**SiSn (Imm2): setting the transverse strain by strain along [100] under uniaxial stress**

We look for the strain along [100] under uniaxial stress that gives SiSn (Imm2) a transverse strain of 0.65 %, to within 0.06 %. Each run is a GFN1-xTB calculation in tblite. We may pick from -2, -1, +1 and +2 %. No other setting can be run.

Run one is at -1 %. It yields 0.30 %.

Our value is too low. Because a crystal that is stretched in one direction usually shrinks across it, the search moves toward -2 %. That run gives 0.63 %. That is close enough to 0.65 %. The search stops after two runs.